For Ti4CN3 (Pmmm), the pressure is sought at which a density of 5.495 g/cm³ is obtained, with a tolerance of 0.010 g/cm³. All runs were carried out with GFN1-xTB in tblite. Only the settings 0, 3, 6, 9 and 12 GPa could be sampled in the runs.

The initial run is performed at 0 GPa and gives 5.433 g/cm³.

Because pressure raises the density, and the current value is too low, the search was moved to 3 GPa. There, 5.499 g/cm³ was obtained.

This is within the tolerance of the target, 5.495 g/cm³, and the search was ended after two runs.